**Searching crystals of three elements for a wanted bulk modulus**

I am looking for a crystal among 9 crystals of three elements whose bulk modulus is 270.8 GPa, within 8.0 GPa. Each candidate is calculated in turn with PET-OMat-S in UPET. Below, the candidates are listed with their mean nearest-neighbour distance, taken from earlier calculations.

| candidate | mean nearest-neighbour distance (Å) |
|---|---|
| TaNbC2 (C2/m) | 2.230 |
| ZrVZn (Imma) | 2.659 |
| ZrMoN2 (P312) | 2.231 |
| Al3AsP2 (Cmc2_1) | 2.399 |
| W3P2C (R32) | 2.362 |
| Ni3IrSi4 (Pm) | 2.323 |
| MgCuS2 (P-4m2) | 2.331 |
| RbLiSe (P4/nmm) | 2.944 |
| Cu2AgSb (P-6m2) | 2.592 |

For crystals of three elements, earlier results suggest that a larger mean nearest-neighbour distance mostly goes with a lower bulk modulus, and the choice of candidates follows this.

Starting with ZrVZn, the bulk modulus is 115.2 GPa.

Since the value is too low, a smaller mean nearest-neighbour distance is needed. Ni3IrSi4 has 2.323 Å and gives 175.7 GPa.

The result is below the target. I turn to a crystal with a smaller mean nearest-neighbour distance, TaNbC2 (2.230 Å), which gives 300.3 GPa.

The last two results, on a straight line, call for a mean nearest-neighbour distance near 2.252 Å. ZrMoN2 comes closest with 2.231 Å and gives 267.5 GPa.

That matches the target of 270.8 GPa, and the search stops after four runs.